Locating the biaxial strain in the (0001) plane that gives BaSrTi2O6 (R3m) a chosen density

For BaSrTi2O6 (R3m), the question is which biaxial strain in the (0001) plane gives a density of 5.42 g/cm³, to within 0.01 g/cm³. It is answered with PBE calculations in VASP 6.6.1. Runs can be performed only at -2.4, -1.6, -0.8 and 0 %.

First run: 5.35 g/cm³ at 0 %.

Current value: too low. As stretching a crystal usually lowers its density, the search turns to -1.6 %, which returns 5.49 g/cm³.

A straight line through the last two runs reaches the target at about -0.80 %. The nearest available setting is -0.8 %, which gives 5.42 g/cm³.

That meets the target of 5.42 g/cm³ within the tolerance, and the search stops after three runs.

Each run mentioned above appears in the following table, earliest first.

```
strain (%)  density (g/cm³)
0                      5.35
-1.6                   5.49
-0.8                   5.42
```